**Finding the share of Sn replaced by Ge that gives Sn3Se4S2 (single layer) the desired ionisation energy**

The aim here is to find the share of Sn replaced by Ge at which the ionisation energy of Sn3Se4S2 (single layer) reaches 5.960 eV within 0.010 eV, using LDA calculations in VASP 6.6.1. Each structure entered these calculations after a prior relaxation with PBEsol. Runs are available at 0, 33.3, 50 and 83.3 % and at no other settings, which means the setting in question can only be one of these.

The search begins at 33.3 %, where the result is 6.117 eV.
Since the value is too high and one run cannot indicate the direction, a second calculation is carried out at 0 %, with a result of 6.228 eV.
A straight line through the last two runs reaches the target at about 80 %, so the nearest available setting, 83.3 %, is taken next and gives 5.935 eV.
The runs at 33.3 % and 83.3 % fall on either side of the target, and a run at 50 %, between them, gives 6.004 eV.
No available setting met the tolerance. The target 5.960 eV lies between the results for 50 % and 83.3 %, which are neighbours among the settings, but neither came close enough. The nearer of the two is 83.3 %, at 5.935 eV, and a straight line between the two results reaches the target at about 71 %.